Aim: find which of 13 crystals that contain niobium has a shear modulus of 163.6 GPa, within 5.0 GPa. The shear modulus is calculated with PET-OMat-S in UPET 0.3.1, one candidate at a time. Earlier calculations give the mean nearest-neighbour distance of each candidate. The table lists them.

```
candidate,structure,mean nearest-neighbour distance (Å)
Nb5Ag3,C2/m,2.66
TaNbWMo3,Cmm2,2.75
Ti3Nb2MoN6,P4/mmm,2.12
Sr2NbAlO6,P4/mmm,2.10
TaNb5As3P3,Cm,2.57
TaNb3N4,C2,2.23
Nb3Ir,Pm-3n,2.66
NbAsI,Cm,2.63
Ta2NbMo3,P4/mmm,2.80
NbW3CN3,P3m1,2.19
Hf2Ti2NbN5,I4mm,2.18
HfNb4C5,R-3m,2.26
Nb4Sn3,I4/mmm,2.94
```

Earlier data on crystals that contain niobium: mean nearest-neighbour distance and shear modulus mostly move in opposite directions. So a larger mean nearest-neighbour distance points to a lower shear modulus. This guides the selection. The first candidate, TaNb5As3P3, gives 97.4 GPa. Too low. So the next candidate has a smaller mean nearest-neighbour distance. This is TaNb3N4, at 2.23 Å. Result: 218.1 GPa. The last result is too high, so the search moves to a larger mean nearest-neighbour distance. HfNb4C5 (2.26 Å) gives 162.1 GPa. It meets the target of 163.6 GPa within the tolerance. The search stops after three runs.